Screening crystals that contain antimony for a given elastic constant C44

Among 15 crystals that contain antimony, the search looks for an elastic constant C44 of 39.7 GPa, allowing 0.9 GPa. Each candidate is calculated separately with PBE+D3(BJ) in the unnamed plane-wave code. Known values of the formation energy, from previous calculations, for all candidates:

\begin{tabular}{lrr}
\hline
candidate & structure & formation energy (eV/atom) \\
\hline
Bi3SbSe6 & R-3m & -0.3675 \\
SnSb2O6 & R3 & -1.2424 \\
BiSbTe2S & R3m & -0.2314 \\
Sb2Te2S & R3m & -0.1746 \\
BiSbSe2S & R3m & -0.3427 \\
AlSbTeSe2 & R3m & -0.3729 \\
BiSbSe3 & R3m & -0.3326 \\
BiSbSeS2 & R3m & -0.3969 \\
BiSbS3 & R3m & -0.4115 \\
Bi3SbS6 & R-3m & -0.4504 \\
ScSbTe2S & R3m & -0.7127 \\
Sb2TeSe & P3m1 & -0.1733 \\
BiSbTe3 & R3m & -0.1766 \\
Sb2Se3 & R-3m & -0.2717 \\
AgSbI4 & P3m1 & -0.4039 \\
\hline
\end{tabular}

For crystals that contain antimony, earlier results link a higher formation energy to a higher elastic constant C44 in most cases. Candidates are chosen with this in mind.

The calculation for BiSbTe3 comes first and yields 36.5 GPa. Since the value is below the target, the search moves to a higher formation energy. Sb2TeSe, at −0.1733 eV/atom, yields 40.0 GPa. This crystal is the one sought, and the search stops after two runs.